Finding the strain along [100] under uniaxial stress that gives Ti2AlCu (P2_1/m) a wanted transverse strain

Using PBEsol in GPAW, we calculate the transverse strain of Ti2AlCu (P2_1/m) at several values of the strain along [100] under uniaxial stress until it reaches 0.43 %, within 0.08 %. Here the available settings are -2.4, -1.2, +1.2 and +2.4 %, and results exist for no others.

The search opens with a run at -2.4 %, which gives 0.83 %.
The result up to now is too high. It is known that a crystal that is stretched in one direction usually shrinks across it, so the setting should be changed in that sense, and we therefore try -1.2 %, obtaining 0.40 %.
This meets the target of 0.43 % within the tolerance, which ends the search.